## Matching a target effective electron mass among crystals that contain niobium

Among 10 crystals that contain niobium, a crystal with an effective electron mass of 0.91 mₑ, within 0.09 mₑ, was sought. Candidates were calculated one after another with r2SCAN in VASP 6.6.1.

The band gap of each candidate was known from earlier calculations and is listed in the table below.

| candidate | structure | band gap (eV) |
|---|---|---|
| NbVAg2O6 | Fm-3m | 0.608 |
| YNbSiGeO8 | I-4m2 | 3.262 |
| Ba3Nb2SnO9 | P6_3/mmc | 2.042 |
| TaNb3Al4O16 | Immm | 1.930 |
| Nb2SnPb3O9 | Cm | 1.552 |
| NbRuP | half-Heusler | 0.463 |
| TaNbIn2O8 | P2 | 3.900 |
| AgNbO3 | R-3 | 2.654 |
| La2TaNbO8 | P2 | 3.956 |
| NbFeP | half-Heusler | 0.721 |

Since earlier results for crystals that contain niobium had mostly paired a larger band gap with a larger effective electron mass, this relation was used to pick the next candidate. The search started with YNbSiGeO8, for which the result was 2.61 mₑ. The result exceeded the target, and NbVAg2O6, whose band gap was 0.608 eV, was chosen for its smaller band gap. It gave 0.36 mₑ. A straight line through the last two results put the target at a band gap of about 1.257 eV. Of the remaining candidates, Nb2SnPb3O9 (1.552 eV) came nearest and gave 0.96 mₑ. This was the crystal that had been looked for, and the search ended.